## Pressure required for a target lattice parameter a in ZrHf2SnO8 (Cmmm)

Goal: a lattice parameter a of 6.8473 Å for ZrHf2SnO8 (Cmmm), within 0.0040 Å, set by pressure. All runs are PBE calculations in VASP 6.6.1. Permitted settings for the runs are 0, 1.5, 3 and 6 GPa. Intermediate values are not available.

Starting at 0 GPa gives 6.8688 Å. The current value is too high, and pressure usually shortens the lattice parameters. The search therefore moves to 3 GPa. The result there is 6.8271 Å. From a straight line through the last two points, the target lies near 1.5 GPa. At 1.5 GPa, the nearest setting, the result is 6.8475 Å. The result lies within the tolerance, and no further runs are needed.